The question addressed is at which pressure the lattice parameter a of HgTe (zinc blende) comes to 6.58 Å, within 0.01 Å. It is answered with r2SCAN calculations in VASP. The available settings are limited to 0, 1, 2 and 4 GPa.

The search is started at 1 GPa, where 6.53 Å is obtained. Because pressure usually shortens the lattice parameters, and the value so far is too low, the search was moved to 0 GPa. A value of 6.58 Å was found. This lies within the tolerance of the target, and the search is stopped here.